# Biaxial strain in the (11-20) plane as a means to set the density of KNbO3 (R3m)

Using UPET 0.3.1 with PET-OMat-S, we search for the biaxial strain in the (11-20) plane that brings the density of KNbO3 (R3m) to 4.42 g/cm³ within 0.01 g/cm³. The accessible settings are restricted to -2, -1, 0, +1 and +2 %.

A first calculation at 0 % yields 4.36 g/cm³. The current value is too low, and stretching a crystal usually lowers its density. The search therefore moves to −2 %, with 4.48 g/cm³. The last two results, joined by a straight line, meet the target near −1.0 %. At −1 %, the closest available setting, the value is 4.42 g/cm³. This meets the target of 4.42 g/cm³ within tolerance, ending the search after three runs.